We search 10 crystals that contain magnesium for an effective electron mass of 0.32 mₑ, allowing 0.02 mₑ. The candidates are calculated one after another with BEEF-vdW, using VASP 6.6.1.

Earlier calculations give the minimum direct gap of each candidate, as listed in the table below.

| candidate | structure | minimum direct gap (eV) |
|---|---|---|
| Mg2AlAgSe4 | I-42m | 1.90 |
| MgBeGe2As4 | I-4 | 0.56 |
| MgCdSn2P4 | I-4 | 0.82 |
| Mg2Sc2Te2S3 | P-3m1 | 2.00 |
| MgCdGe2P4 | I-4 | 1.21 |
| Mg2NbAlO6 | Fm-3m | 1.67 |
| MgSn3C4N8 | R-3m | 2.13 |
| MgBeSi2As4 | I-4 | 1.35 |
| MgSnPbS3 | P3m1 | 0.78 |
| Mg2Al2Te2S3 | P-3m1 | 2.85 |

The choice is guided by earlier results for crystals that contain magnesium, in which a larger minimum direct gap mostly comes with a larger effective electron mass.

The search starts with MgCdSn2P4, which gives 0.09 mₑ. This is too low, so the next candidate should have a larger minimum direct gap: MgCdGe2P4, with 1.21 eV. It gives 0.12 mₑ. The result is below the target. We therefore turn to a crystal with a larger minimum direct gap, namely Mg2NbAlO6 (1.67 eV), and obtain 0.32 mₑ. Its value matches the target of 0.32 mₑ within the tolerance, and the search stops after three runs.